The aim is to identify the pressure for which Cs2PbO3 (Cmc2_1) exhibits a band gap of 1.61 eV within 0.01 eV. The calculations employ PBEsol+D3 as implemented in SIESTA. In the present work, only the settings 0, 1, 2 and 4 GPa were accessible to calculation.

The first run, at 0 GPa, gives 1.51 eV. A result that is too low at the outermost setting leaves only one direction open. The subsequent run therefore used 1 GPa, for which the value was 1.56 eV.

A linear estimate from the last two runs gives about 2.0 GPa. The nearest setting that can be used is 2 GPa, yielding 1.61 eV. This value lies within the tolerance, and the search therefore ends after three runs.